Mean nearest-neighbour distance of Ga3InAs2N2 (Pm) as a function of pressure

Task: find the pressure at which Ga3InAs2N2 (Pm) has a mean nearest-neighbour distance of 2.111 Å, within 0.003 Å. The runs use PBE in CP2K 2026.2. Runs are possible only at 0, 4, 8 and 12 GPa.

We begin at 0 GPa and get 2.135 Å. The result is too high. Recall that pressure usually brings the atoms closer together. We therefore try 4 GPa and get 2.111 Å. That is close enough. The search took two runs.